Runs with PBEsol in the unnamed plane-wave code are used to pin down the share of Te replaced by S at which the lattice parameter a of ScSbTeSe2 (single layer) equals 3.90 Å, to within 0.01 Å. Only 0, 25, 50, 75 and 100 % are on offer as run settings.

Starting at 50 %, the result is 3.93 Å. The value is above the target. With only one point the direction is unknown, so we try 0 %, which gives 3.98 Å. On a straight line through the last two results, the target would lie at about 80 %. The nearest setting to hand is 75 %. It gives 3.90 Å. That is near enough to 3.90 Å. Search finished after three runs.